### Target density of Cu (fcc) and the corresponding biaxial strain in the (001) plane

The question is at which biaxial strain in the (001) plane the density of Cu (fcc) comes to 9.30 g/cm³, within 0.01 g/cm³. It was answered by calculations with PBEsol using the unnamed code. Only the values -1.6, -0.8, 0, +0.8 and +1.6 % can be sampled in the calculations.

The calculation at 0 %, the first of the series, gave 9.33 g/cm³. The result up to this point was too high. This, together with the fact that stretching a crystal usually lowers its density, led to +1.6 % being calculated next, and 9.27 g/cm³ was obtained. A linear estimate from the last two runs places the target near +0.80 %. The run was made at +0.8 %, the closest setting available, and gave 9.30 g/cm³. This result is within the tolerance, so the search was concluded.

A complete list of the runs, arranged in order of execution, is given in the following table.

```
strain (%),density (g/cm³)
0,9.33
1.6,9.27
0.8,9.30
```